**Screening crystals that contain lithium for a target formation energy**

In this protocol the formation energy of 12 crystals that contain lithium is calculated one crystal after the other with optB88-vdW in SIESTA 5.4.2 until one of them reaches -2.595 eV/atom within 0.090 eV/atom.

For each candidate, the volume per atom is already known from previous calculations, as the table shows.

| candidate | structure | volume per atom (Å³) |
|---|---|---|
| NaLiAl2Se4 | C222_1 | 25.894 |
| Li2HgSnSe3S | Cm | 26.163 |
| NaLiTaNbO6 | C2 | 13.094 |
| NaLiAl2O4 | C222_1 | 11.868 |
| LiAlO2 | R3m | 9.156 |
| LiTa2AgS6 | Cmmm | 20.089 |
| LiAlO2 | P4_12_12 | 10.811 |
| LiMgPtSn | F-43m | 17.345 |
| LiLu4InS8 | F-43m | 24.035 |
| LiLaZn4Ge4 | P4mm | 19.959 |
| LiTaNbAgO6 | C2 | 13.236 |
| LiSi2N3 | Cmc2_1 | 9.978 |

Since earlier results for crystals that contain lithium show a higher formation energy mostly accompanying a larger volume per atom, this relation serves as a guide in the search. For LiAlO2 (P4_12_12), with which the search opens, the result is -2.992 eV/atom. This is too low, so the next candidate should have a larger volume per atom. We choose LiTaNbAgO6, whose volume per atom is 13.236 Å³, and obtain -2.539 eV/atom. The crystal therefore matches the target within the tolerance and is the one the search was looking for.